Sought: the share of Rb replaced by Cs at which the entropy at 298 K of RbBr (rock salt) reaches 58.38 J/(K·mol of atoms), within 0.20 J/(K·mol of atoms). This is answered by calculations with PET-OMAD-S in UPET 0.3.1. Only the settings 0, 25, 50, 75 and 100 % can be used for runs.

The first run is made at 50 %. Result: 57.21 J/(K·mol of atoms).

Too low. Since one run does not show which way to go, 0 % is tried next and gives 54.39 J/(K·mol of atoms).

A linear estimate from the last two runs puts the target near 71 %. The closest setting available is 75 %, which gives 58.26 J/(K·mol of atoms).

This is within the tolerance of the target, and the search ends.

The table below lists the runs described above, in the sequence in which they were performed.

```
share replaced (%)  entropy at 298 K (J/(K·mol of atoms))
50                                                  57.21
0                                                   54.39
75                                                  58.26
```